# In12CuAg2Au (Pmm2): the biaxial strain in the (100) plane required for a specified density

We searched for the biaxial strain in the (100) plane that brought the density of In12CuAg2Au (Pmm2) to 7.502 g/cm³, within 0.009 g/cm³, using PET-OMat-S calculations performed with UPET 0.3.1. The grid of settings comprised -1.6, -0.8, 0, +0.8 and +1.6 % only.

At 0 %, the initial calculation yielded 7.545 g/cm³. Because stretching a crystal usually lowers its density, and the result up to that point was too high, +1.6 % was chosen next. It gave 7.453 g/cm³.

The straight line through the previous two runs crossed the target at about +0.75 %. At +0.8 %, the setting nearest to this, the value was 7.497 g/cm³. The value was within the tolerance, and the search was complete after three runs.